For Sc3BiO6 (R3), which strain along [0001] under uniaxial stress gives a volume per atom of 12.56 Å³, within 0.01 Å³? Each run is a PBEsol calculation in VASP. Runs can be made only at 0, +0.5, +1 and +1.5 %. Settings in between cannot be run.

A first calculation at 0 % yields 12.53 Å³.

Because stretching a crystal usually gives it more volume and the current value is too low, the next setting to try is +1 %. This yields 12.59 Å³.

A straight line through the last two runs reaches the target at about +0.50 %. The nearest available setting is +0.5 %. It gives 12.56 Å³.

The result is close enough to the target 12.56 Å³. No further run is needed.